Among 15 crystals of space group P4/mmm that contain oxygen, one with an elastic constant C13 of 85.4 GPa ± 3.0 GPa is sought. Each candidate is calculated in turn, using rigid-ion Morse in LAMMPS 22 Jul 2025. The volume per atom of each candidate is known from earlier calculations:

| candidate | volume per atom (Å³) |
|---|---|
| SrCaZr2O6 | 14.20 |
| Sr3MgO4 | 15.49 |
| Ba3Zr2TiO9 | 14.17 |
| SrZnO2 | 13.93 |
| SrTiAl2O6 | 10.35 |
| Mg3ZnO4 | 9.41 |
| MgCo3O4 | 9.54 |
| Ba2TiSnO6 | 13.42 |
| BaSrZrSnO6 | 14.19 |
| Ca3MgO4 | 12.79 |
| BaCaSn2O6 | 13.48 |
| Ba3Zr2SnO9 | 14.55 |
| Sr2TiSnO6 | 12.75 |
| Ca2ZrSnO6 | 13.50 |
| BaZrFe2O6 | 11.53 |

Among crystals of space group P4/mmm that contain oxygen, a larger volume per atom mostly goes with a lower elastic constant C13, according to earlier results. The search uses this.

First candidate: Sr3MgO4. Its elastic constant C13 is 35.9 GPa. The value is too low. BaZrFe2O6, with a smaller volume per atom of 11.53 Å³, comes next and gives 98.0 GPa. By a linear estimate from the last two results, the target lies at about 12.33 Å³ in volume per atom. Next is Sr2TiSnO6 (12.75 Å³): 105.3 GPa. For Sr2TiSnO6 the result moved the wrong way. This shows that volume per atom alone does not determine the outcome. The search continues. A candidate with a larger volume per atom should bring the value down. The next one is Ba3Zr2TiO9, whose volume per atom is 14.17 Å³, and it gives 98.8 GPa. Too high. Next is Ba3Zr2SnO9, with the larger volume per atom of 14.55 Å³, giving 88.0 GPa. This crystal is the one sought. Search complete.